Crystals that contain aluminium: selection by formation energy

Among 8 crystals that contain aluminium, a crystal is sought whose formation energy equals -0.459 eV/atom, within 0.090 eV/atom. Each candidate is calculated in turn with MACE-MPA-0 in MACE. Earlier calculations give the volume per atom of each candidate, as listed below.

<table>
<tr><th>candidate</th><th>structure</th><th>volume per atom (Å³)</th></tr>
<tr><td>KAlGeO4</td><td>P6_3</td><td>16.1</td></tr>
<tr><td>Al2In3SbAs4</td><td>R3m</td><td>28.2</td></tr>
<tr><td>Al2Ga3Bi2Sb3</td><td>R3m</td><td>31.2</td></tr>
<tr><td>AlIn5Pd3</td><td>P3m1</td><td>21.8</td></tr>
<tr><td>Sc5Al3N8</td><td>Pm</td><td>10.4</td></tr>
<tr><td>AlGa4InN6</td><td>P3m1</td><td>12.2</td></tr>
<tr><td>MgAlGaS4</td><td>R3m</td><td>20.9</td></tr>
<tr><td>TaNbAl2O8</td><td>I-4m2</td><td>11.0</td></tr>
</table>

Among crystals that contain aluminium, a larger volume per atom has mostly gone with a higher formation energy in earlier results. The choice of candidate follows this.

Calculation begins with MgAlGaS4, which gives -0.931 eV/atom. The value is below the target. Moving to a larger volume per atom, the search turns to AlIn5Pd3 (21.8 Å³), which gives -0.407 eV/atom. Since its value falls within the tolerance, this crystal is the one sought.